What biaxial strain in the (001) plane brings the volume per atom of FeCoNiPt (Pmmm) to 12.351 Å³, within 0.010 Å³? This was settled by calculations with PBE, using VASP 6.6.1. Runs can only be carried out at the following settings: -0.75, 0, +0.75 and +1.5 %.

The search was started at 0 %, where 12.450 Å³ was obtained. It is known that stretching a crystal usually gives it more volume. With the current value too high, the search was therefore moved to −0.75 %, where 12.355 Å³ was found. This lies within the tolerance, and the search was stopped after two runs.